This search determines which of 16 crystals of space group P1 reaches a mean nearest-neighbour distance of 2.44 Å within 0.04 Å. The mean nearest-neighbour distance is obtained with r2SCAN+D3(BJ)-ATM in the unnamed code, for one candidate per run. The following table gives the mean atomic mass of every candidate, which is available in advance.

```
candidate       mean atomic mass (u)
AlGaB10As2N10                  20.61
GeO2                           34.88
Y2AlGa2InN6                    45.26
Nb2Br3Cl5                      60.28
Mg2Cd2HgTe2Se3                 96.61
TaNbSe5                        95.53
TaNbS5                         62.02
TiSi2GeN4O2                    26.47
SbI3ClF7                       55.91
Cs4GeSnI7Cl5                   99.36
Zn3Hg3Se2S4                    90.34
SiO2                           20.03
TaNbO5                         50.55
Si3GeO8                        23.74
Y2TaNbO8                       48.30
SiGeO4                         27.45
```

The choice is guided by earlier results for crystals of space group P1: in these, the mean nearest-neighbour distance is mostly larger where the mean atomic mass is higher. Starting with Mg2Cd2HgTe2Se3, the calculation yields a mean nearest-neighbour distance of 2.63 Å. To lower the result, TaNbSe5 is chosen, whose mean atomic mass is lower (95.53 u). Its value is 2.51 Å. Since the value exceeds the target, the search moves to a lower mean atomic mass. Zn3Hg3Se2S4, at 90.34 u, gives 2.40 Å. The value lies within the tolerance around the target of 2.44 Å, so this crystal is the one sought.